### Screening crystals of four elements for a given formation energy

The search covers 11 crystals of four elements, with the goal of a formation energy of -0.90 eV/atom to within 0.09 eV/atom. Candidates are calculated one by one with PBEsol as implemented in the unnamed code.

From earlier calculations, the volume per atom is known for every candidate. The values are shown below.

<table>
<tr><th>candidate</th><th>volume per atom (Å³)</th></tr>
<tr><td>Ga3BAs2N2 (Pm)</td><td>13.72</td></tr>
<tr><td>Zn2Sn2SbP3 (C2)</td><td>24.20</td></tr>
<tr><td>LiScRhSb (F-43m)</td><td>16.08</td></tr>
<tr><td>Na2BiSbO4 (C2)</td><td>15.17</td></tr>
<tr><td>Ge6Te3SeS2 (Pmmm)</td><td>23.02</td></tr>
<tr><td>TiNbAl12W2 (Pmmm)</td><td>15.16</td></tr>
<tr><td>ZrMo3CN3 (P3m1)</td><td>10.43</td></tr>
<tr><td>Ti3VSi2Ge2 (Pmmm)</td><td>14.48</td></tr>
<tr><td>TiTaMo2Si4 (Pmm2)</td><td>14.79</td></tr>
<tr><td>Ti2SnPbO6 (I4mm)</td><td>13.01</td></tr>
<tr><td>Ba3Ti2TaO9 (P-3m1)</td><td>12.89</td></tr>
</table>

In earlier results for crystals of four elements, those with a larger volume per atom mostly had a higher formation energy. The search relies on this trend when choosing candidates.

The first calculation is made for Ge6Te3SeS2 and yields -0.10 eV/atom.

The value exceeds the target. The next choice is LiScRhSb, which has a smaller volume per atom of 16.08 Å³, and the calculation gives -0.89 eV/atom.

That result is within the tolerance, so this is the crystal that was sought.